Finding the biaxial strain in the (0001) plane that gives ScAlN2 (R-3m) a chosen basal-plane lattice thermal conductivity at 300 K

We look for the biaxial strain in the (0001) plane that brings the basal-plane lattice thermal conductivity at 300 K of ScAlN2 (R-3m) to 31 W/(m K), allowing a tolerance of 1 W/(m K). The calculations use PBEsol in Quantum ESPRESSO 7.5. Since calculations could be done at -1.6, -0.8, 0, +0.8 and +1.6 % only, the question must be answered among these values.

Starting at 0 %, we find 27 W/(m K).

We are below the target, but one result is not enough to fix the direction. A run at -0.8 % gives 30 W/(m K).

Since this is within the tolerance of the target value, the search is complete after two runs.